Which of the crystals of space group C2/m that contain oxygen has the wanted bulk modulus?

Our goal is a bulk modulus of 198 GPa, within 5 GPa, among 12 crystals of space group C2/m that contain oxygen. We compute the bulk modulus of one candidate after another with MACE-MPA-0+D3(BJ) in MACE. Earlier calculations give the formation energy of each candidate:

| candidate | formation energy (eV/atom) |
|---|---|
| YGaO3 | -2.9289 |
| Ca2MgHg3O6 | -1.8565 |
| LaTaSn2O6 | -2.5175 |
| Sr2ZrHfO6 | -3.5685 |
| TaPb2BiO6 | -1.9507 |
| SrCa3O4 | -3.1588 |
| YTaO4 | -3.3825 |
| La2LuAlO6 | -3.6568 |
| Ce3TiO8 | -3.4306 |
| LaMg2TaO6 | -3.0587 |
| LiHf2BiO6 | -2.7478 |
| Ce3HfO8 | -3.6673 |

Among crystals of space group C2/m that contain oxygen, a higher formation energy mostly goes with a lower bulk modulus, according to earlier results. This guides our next pick.

Our first choice, La2LuAlO6, yields 174 GPa. The result falls short, so we pick Ce3HfO8, whose formation energy is lower at -3.6673 eV/atom. We obtain 197 GPa. With this crystal the search is complete after two runs, since it is the one we are looking for.